Task: find, among 12 zirconium vacancies in crystals that contain carbon, a crystal whose defect formation energy is 4.9 eV (tolerance 0.2 eV). Method: PBEsol, program: unnamed code, one candidate per run. From earlier calculations, the maximum shift of a host atom of every candidate is known. The values are:

```
candidate	crystal structure	defect	max. shift of a host atom (Å)
ZrTa5C6	P-3m1	Zr vacancy, cell of 47 atoms	0.07
Zr5Sn2C3	R-3m	Zr vacancy (site 2 of 3), cell of 29 atoms	0.14
ZrTa2C3	P-3m1	Zr vacancy, cell of 23 atoms	0.07
Zr2Ta5C7	C2/m	Zr vacancy, cell of 27 atoms	0.12
Zr4Hf4C3N5	Cm	Zr vacancy (site 2 of 4), cell of 31 atoms	0.12
Zr4CN3	C2/m	Zr vacancy (next to 2 C and 4 N), cell of 31 atoms	0.13
Zr2CN	P4/mmm	Zr vacancy (next to 4 C and 2 N), cell of 31 atoms	0.11
Zr3HfC4	Pm-3m	Zr vacancy, cell of 31 atoms	0.10
ZrHfC2	R-3m	Zr vacancy, cell of 27 atoms	0.10
ZrHf2C3	P-3m1	Zr vacancy, cell of 23 atoms	0.09
Zr3C2	R-3c	Zr vacancy, cell of 29 atoms	0.21
ZrHfCN	P4/mmm	Zr vacancy, cell of 31 atoms	0.08
```

Among zirconium vacancies in crystals that contain carbon, a larger maximum shift of a host atom has mostly gone with a lower defect formation energy in earlier results. The search uses this as a guide.

The search begins with the Zr vacancy in Zr2Ta5C7, which gives 5.8 eV. Too high. Next is a crystal with a larger maximum shift of a host atom, namely the Zr vacancy in Zr5Sn2C3 (0.14 Å), which gives 4.9 eV. The result is within the tolerance, so this is the crystal that was looked for.